### Locating a wanted minimum direct gap among crystals of two elements

Which of 9 crystals of two elements has a minimum direct gap of 3.2 eV, within 0.2 eV? The minimum direct gap is calculated with r2SCANh in VASP, one candidate at a time. Before these calculations, the structures were relaxed with r2SCAN. For every candidate, the mean atomic mass is known in advance. The values are as follows.

```
candidate	structure	mean atomic mass (u)
CdSe	wurtzite	95.7
AlP	zinc blende	29.0
Mg3Bi2	P-3m1	98.2
TiO2	P6_222	26.6
HfO2	fluorite	70.2
SiGe5	P-3m1	65.2
Mg3As2	P-3m1	44.6
SiGe7	Pmn2_1	67.1
Al2Ru	Fddd	51.7
```

Since earlier results for crystals of two elements show that those with a higher mean atomic mass mostly have a smaller minimum direct gap, the mean atomic mass of each candidate offered a guide to where its minimum direct gap would lie.

The search starts with TiO2, which gives a minimum direct gap of 4.9 eV.

The result is too high. Turning to a higher mean atomic mass, the next candidate is Al2Ru (51.7 u), which gives 1.8 eV.

A straight line through the last two results puts the target at a mean atomic mass of about 40.4 u. Of the candidates left, Mg3As2 comes nearest (44.6 u), and it gives 2.1 eV.

The result lies below the target. The next candidate therefore has a lower mean atomic mass: AlP, at 29.0 u, which gives 4.4 eV.

For reference, the mean atomic mass sought lies in the interval from 29.0 u to 44.6 u, as follows from the results so far and the rule used to choose candidates. The untried candidates all lie outside this interval. The search therefore closes without a match, and the closest computed value is 2.1 eV, for Mg3As2.